# Biaxial strain in the (10-10) plane as a means to set the band gap of CsVBr3 (P6_3/mmc)

The aim here is to find the biaxial strain in the (10-10) plane that gives CsVBr3 (P6_3/mmc) a band gap of 0.82 eV, within 0.02 eV. All runs use RPBE, in GPAW. The crystal structures had been relaxed with PBEsol before these calculations. Values can be obtained at 0, +1.5, +3 and +4.5 %, but not in between.

Starting at 0 %, the value is 0.54 eV. Too low a result at the end of the range leaves only one direction open. The first run gave such a result. The next run therefore uses +1.5 %. It yields 0.68 eV. By a linear estimate from the last two runs, the target lies at about +3.0 %. The next run is at +3 %, the closest setting. It gives 0.83 eV. That is within the tolerance, so no further run is needed.